### Finding the biaxial strain in the (0001) plane that gives TaNbC2 (P-6m2) the wanted density

At which biaxial strain in the (0001) plane does TaNbC2 (P-6m2) have a density of 10.936 g/cm³? We accept a deviation of 0.030 g/cm³. The calculations use r2SCAN+SOC in the unnamed code. Only the settings -2.4, -1.6, -0.8 and 0 % can be used for the runs.

Run 1 is at 0 %. We get 10.714 g/cm³. The current value is too low. Because stretching a crystal usually lowers its density, the next setting is −0.8 %. This run gives 10.858 g/cm³.

From the last two runs, a straight line points to about −1.23 %. We use −1.6 %, the nearest available setting. The result is 11.002 g/cm³. The target 10.936 g/cm³ lies between the results for −1.6 % and −0.8 %. These two settings are neighbours. Neither result is within the tolerance. The closest is −1.6 %, with 11.002 g/cm³. A straight line between the two results reaches the target at about −1.23 %.